I searched 13 sheets that contain phosphorus for a maximum atomic spin moment of 1.187 μB within 0.100 μB. The maximum atomic spin moment of each candidate was computed individually with PBEsol in GPAW 26.7.0. I list below the density of states near the Fermi level of the candidates, as known from earlier calculations.

```
candidate   DOS within 0.2 eV of the Fermi level (states/eV per atom)
MnFeP2S6                                                        0.799
MnPSe3                                                          0.419
CdFePBr                                                         0.467
Fe2PCl                                                          0.740
MnFePBr                                                         0.633
MnFeP2Te6                                                       0.385
ZrMnPTe2                                                        0.498
Mn2P2Te3S3                                                      0.381
Mn2SbPSe6                                                       0.438
ZnFePBr                                                         0.508
MnPTe3                                                          0.736
TiPbPBr                                                         0.762
MnGeP2Te6                                                       0.554
```

Earlier results for sheets that contain phosphorus show that those with a higher density of states near the Fermi level mostly have a smaller maximum atomic spin moment, and I used this to guide the choice.

1. A first calculation for ZrMnPTe2 gave 1.749 μB.
2. This is too high, so I turned to a crystal with a higher density of states near the Fermi level: MnGeP2Te6, whose density of states near the Fermi level is 0.554 states/eV per atom. It gave 1.230 μB.

Its value matches the target of 1.187 μB within the tolerance, so this is the crystal I was looking for.